### Crystals that contain oxygen and their band gaps: finding a match

Let's find which of 11 crystals that contain oxygen reaches a band gap of 5.82 eV, within 0.10 eV. The band gap of each candidate comes from r2SCANh in VASP, one at a time. So before starting, here is the volume per atom of each candidate, as found in earlier calculations.

```
candidate         structure  volume per atom (Å³)
Ca2NbAlO6             Fm-3m                 11.19
LaSiO                  R-3m                 20.09
CaSiO3     cubic perovskite                  9.07
TiZnO3                  R-3                 10.29
NbAlPb2O6             Fm-3m                 11.97
CeO2               fluorite                 13.22
LuSiO                  R-3m                 16.30
Sr2NbAlO6             Fm-3m                 11.72
La2O3                 P-3m1                 16.32
Mg2NbAlO6             Fm-3m                 10.70
KNbO3                   R3m                 12.89
```

Among crystals that contain oxygen, a larger volume per atom has mostly gone with a smaller band gap in earlier results, so we can use the volume per atom as a guide.

We start with Ca2NbAlO6, and its band gap comes out at 4.35 eV. Since that's too low, we look for a smaller volume per atom. For CaSiO3 the volume per atom is 9.07 Å³, and the result is 5.86 eV. This is close enough to the target of 5.82 eV, so the search can stop with this crystal.